Calculations with SCAN in VASP were run one candidate at a time to find which of 15 crystals of three elements had a band gap of 4.3 eV, within 0.2 eV. For each candidate, the formation energy was available from previous calculations. These values are listed here.

```
candidate,structure,formation energy (eV/atom)
In4Sb3P,P-43m,-0.1814
Ge2TeSe,R3m,-0.1084
ScAl3O6,Cm,-3.4142
Al2CdTe4,spinel,-0.4375
GaIn3N4,P3m1,-0.1697
SrAl2Si2,P-3m1,-0.3471
Sr4Sb2O,I4/mmm,-1.7695
CsPbF3,cubic perovskite,-2.7247
Sc2GeSe,R-3m,-1.3959
InAgSn,half-Heusler,0.0887
TaCo6W,P-6m2,-0.0266
Mo2AsP,Pmm2,-0.4513
SrTiO3,cubic perovskite,-3.5308
LiTaO3,R3c,-2.9741
TaNbIr6,Fm-3m,-0.7585
```

For crystals of three elements, earlier results had shown that the formation energy and the band gap mostly moved in opposite directions, with a higher formation energy giving a smaller band gap. We relied on this when choosing. We started with SrAl2Si2, which gave 0.0 eV. That was too low, so a crystal with a lower formation energy came next: ScAl3O6, whose formation energy was −3.4142 eV/atom. It gave 4.9 eV. A linear estimate from the last two results placed the target near a formation energy of −3.0386 eV/atom. The closest remaining candidate was LiTaO3 (−2.9741 eV/atom), which gave 4.4 eV. That result matched 4.3 eV within the tolerance, so the search stopped after three runs.